The search concerns 14 crystals of space group Fd-3m. The aim is to find one with a longitudinal speed of sound of 3.1 km/s ± 0.3 km/s, calculating the candidates one at a time with PET-OMat-S in UPET.

Listed below is the mean atomic mass, already available, for each candidate.

| candidate | mean atomic mass (u) |
|---|---|
| RbAlO2 | 36.1 |
| NaBiSe2 | 97.5 |
| CoCu | 61.2 |
| RbRe2O6 | 61.5 |
| LiSbTe2 | 96.0 |
| Sn3N4 | 58.9 |
| CsOs2S6 | 78.4 |
| Ge3N4 | 39.1 |
| Si3N4 | 20.0 |
| Mg2Re2O7 | 48.5 |
| TiCrN2 | 32.0 |
| Co3O4 | 34.4 |
| Al2Si2O7 | 20.2 |
| RbOs2S6 | 73.1 |

The choice is guided by earlier results for crystals of space group Fd-3m. In these, a higher mean atomic mass mostly accompanies a lower longitudinal speed of sound.

The search starts with RbOs2S6, which gives 4.4 km/s. The value lies above the target. Next comes CsOs2S6, which has a higher mean atomic mass, namely 78.4 u, and gives 4.5 km/s. Contrary to the expected tendency, CsOs2S6 lies further from the target than before. The mean atomic mass alone does not decide the outcome, and the search goes on. To bring the value down, a candidate with a higher mean atomic mass is taken: LiSbTe2, at 96.0 u. The result is 3.2 km/s. This is the crystal sought. The search ends after three runs.